At what strain along [11-20] under uniaxial stress does InSe (R3m) reach a uniaxial stress of 0.48 GPa, to within 0.10 GPa? I run PBE+D3(BJ) calculations in VASP to answer that. Keep in mind that the setup allows -2, -1, +1 and +2 % and nothing else.

Starting at -1 %, I get a value of -0.55 GPa. The value so far is too low. Since more stretching needs more tensile stress, I move to +2 %, which gives 1.00 GPa.

The linear estimate from the last two runs puts the target at about +1.0 %. At +1 %, the closest setting I can use, the value is 0.52 GPa. It falls within the tolerance, which ends the search after three runs.